Runs with PBE in VASP are used to pin down the biaxial strain in the (11-20) plane at which the band gap of CdSnO3 (R32) equals 0.51 eV, to within 0.01 eV. Only -3, -1.5, 0, +1.5 and +3 % are on offer as run settings.

First run at 0 %: 0.44 eV. The value is below the target. With only one point the direction is unknown, so we try +1.5 %, which gives 0.37 eV. The last two runs, joined by a straight line, point to roughly -1.5 %. Running at -1.5 %, the nearest available, gives 0.49 eV. The value moved towards the target without reaching it, so we go further, to -3 %, and get 0.51 eV. That is within the tolerance of the target, so the search stops here after four runs.